**Maximum zone-centre phonon frequency without LO shift of ZrO2 (P4_2/nmc) versus biaxial strain in the (001) plane: search for a target value**

Target: a maximum zone-centre phonon frequency without LO shift of 615.18 cm⁻¹ for ZrO2 (P4_2/nmc), within 3.00 cm⁻¹. The biaxial strain in the (001) plane is varied, and each run is calculated with PBE in VASP. Only the settings -3, -1.5, 0, +1.5 and +3 % are accessible to the calculations.

At -1.5 %, the first run yields 652.68 cm⁻¹. The value is too high. With a single run the direction is unclear, so a second run is made at -3 %. It gives 682.99 cm⁻¹.

Fitting a straight line to the last two runs puts the target near +0.4 %. At 0 %, the nearest available setting, the result is 621.16 cm⁻¹. The last step went the right way but not far enough, so +1.5 % is next. It gives 605.53 cm⁻¹. Settings 0 % and +1.5 % are neighbours, and their results lie on either side of the target, 615.18 cm⁻¹. Neither is within tolerance, so no setting qualifies. The closest result is 621.16 cm⁻¹, for 0 %, and a straight line between the two reaches the target at about +0.6 %.